This section determines, by PET-OMat-S calculations in UPET, the strain along [110] under uniaxial stress for which the density of KNiF3 (cubic perovskite) is 3.850 g/cm³, within 0.004 g/cm³. Runs are restricted to the settings -2.4, -1.2, 0, +1.2 and +2.4 %.

At 0 %, the first run yields 3.817 g/cm³. At this stage the result was too low. It is known that stretching a crystal usually lowers its density. Accordingly, the search moved to −1.2 %, where the calculated value was 3.837 g/cm³.

A linear estimate from the last two runs places the target near −2.0 %. The closest available setting is −2.4 %, which gives 3.857 g/cm³. The search ended without a matching setting. The results for −2.4 % and −1.2 %, adjacent among the available settings, bracket the target of 3.850 g/cm³, yet both lie outside the tolerance. The nearest result, 3.857 g/cm³, belongs to −2.4 %, and a straight line between the two results reaches the target at approximately −2.0 %.